### Which strain along [111] under uniaxial stress gives CdTe (zinc blende) the wanted transverse strain

Here is how I found the strain along [111] under uniaxial stress at which CdTe (zinc blende) has a transverse strain of 0.17 %, to within 0.03 %. All runs were done with PBEsol in VASP 6.6.1. I should add that I can only run the calculations at -1, -0.5, +0.5 and +1 % and at nothing in between.

My starting point was -1 %, and the result there was 0.30 %. Since the value was too high and a crystal that is stretched in one direction usually shrinks across it, the sensible next step was +0.5 %. It gave -0.15 %. A straight line through the last two runs reaches the target at about -0.57 %, and the nearest setting available is -0.5 %, which gave 0.15 %. Since this lies within the tolerance, the search was complete after three runs.